## How the volume per atom of BP (zinc blende) depends on share of B replaced by Al

At what share of B replaced by Al does the volume per atom of BP (zinc blende) come to 17.288 Å³, to within 0.500 Å³? I looked for it with r2SCAN, run in VASP 6.6.1. The settings available to me are 0, 25, 50, 75 and 100 %, and nothing in between.

At 0 %, the first result is 11.636 Å³. Since the first run already used a setting at the end of the range, there was nowhere to go but back. Its value had been too low. I moved to 50 %. That run gives 15.836 Å³. From the last two runs, a linear estimate gives about 67 %. The closest available choice is 75 %. The result there is 18.087 Å³. The target of 17.288 Å³ lies between the results for 50 % and 75 %. These two are neighbouring settings. Neither result is within the tolerance. The closer one is 75 %, with 18.087 Å³. A straight line between the two results would reach the target at about 66 %.